Finding the biaxial strain in the (001) plane that gives SiGeSnPb (Pmm2) a wanted in-plane stress

For SiGeSnPb (Pmm2), we look for the biaxial strain in the (001) plane that brings the in-plane stress to −1.33 GPa, within 0.20 GPa. Each setting is calculated with PBEsol, using VASP. The available settings are -3, -1.5, +1.5 and +3 %. Runs at other values are not possible.

Run 1 is at −3 %. It gives −2.59 GPa. Current value: too low. Because more stretching needs more tensile stress, the search moves toward +1.5 %. Result: 1.12 GPa. A linear estimate through the two latest runs points to about −1.5 %. Taking the nearest setting, −1.5 %, we obtain −1.23 GPa. That is close enough to the target −1.33 GPa, and the search ends after three runs.